Using PET-OMat-S+D3(BJ) in UPET, we calculate the volume per atom of 10 crystals of four elements in sequence until one reaches 11.92 Å³ within 0.70 Å³. For all candidates, the mean atomic mass is available beforehand:

| candidate | structure | mean atomic mass (u) |
|---|---|---|
| CdHgTeS | R3m | 118 |
| MgAlSbTe | R3m | 75 |
| La2TaNbO8 | C2 | 57 |
| AlGa2In2P5 | Imm2 | 55 |
| Zn10Te3SeS6 | P1 | 65 |
| Y2ScAlN4 | R-3m | 38 |
| AlGa2As2P | Imm2 | 58 |
| Y2Sc3Al3N8 | Cm | 32 |
| Cu2HgSiTe4 | I-4 | 108 |
| ScAgTeS | I2_12_12_1 | 78 |

Among crystals of four elements, previous calculations indicate that those with a higher mean atomic mass tend to have a larger volume per atom. The search uses this trend.

The search begins with ScAgTeS. Its calculated volume per atom is 27.64 Å³. This is too high, so a crystal with a lower mean atomic mass follows: Y2Sc3Al3N8, with 32 u. It gives 11.22 Å³. No further candidates need to be examined, since this crystal meets the tolerance.